This entry follows a search among 8 crystals of space group Pmm2 that contain phosphorus for a Debye temperature of 315.8 K, to within 9.0 K. Each candidate was calculated in turn with PET-OMat-S in UPET.

Below, each candidate is listed with its volume per atom as found in earlier calculations.

```
candidate    volume per atom (Å³)
Al5GaAsP5                    21.3
AlGaIn2AsP3                  24.2
AlIn3SbAsP2                  28.0
ZnSiSbP                      23.5
TaNb3As2P2                   17.0
MgCdPCl                      27.4
SrCdPCl                      27.2
CaCdPCl                      24.3
```

For crystals of space group Pmm2 that contain phosphorus, previous calculations suggest a simple rule: where the volume per atom is larger, the Debye temperature is mostly lower. The next candidate is picked accordingly.

Starting with SrCdPCl, the calculated Debye temperature is 207.3 K. Since the value is too low, the next candidate should have a smaller volume per atom. That is ZnSiSbP, at 23.5 Å³, and it yields 312.0 K. That matches the target of 315.8 K, and the search ends with this crystal.